This page records a search among 10 crystals of space group I4/mmm that contain nitrogen for an elastic constant C44 of 144 GPa, with a tolerance of 1 GPa. Each candidate is calculated in turn with PBE in the unnamed plane-wave code.

We already have the formation energies of all the candidates from earlier work:

| candidate | formation energy (eV/atom) |
|---|---|
| Sc4AlN5 | -1.685 |
| Sc4InN5 | -1.425 |
| YAlIn2N4 | -0.414 |
| Y2ScBN4 | -0.635 |
| Y2ScAlN4 | -1.342 |
| W2MoN3 | -0.062 |
| Y2ScInN4 | -1.184 |
| Y2ScGaN4 | -1.153 |
| Sc3GaN4 | -1.365 |
| Sc4GaN5 | -1.483 |

In earlier work on crystals of space group I4/mmm that contain nitrogen, the elastic constant C44 has generally been lower where the formation energy is higher, so we pick candidates with that in mind. Starting with Y2ScAlN4, the result is 139 GPa. Since the value is too low, a crystal with a lower formation energy comes next. That is Sc4InN5, at -1.425 eV/atom, and it yields 144 GPa. The result meets the target of 144 GPa, so this is the crystal we wanted.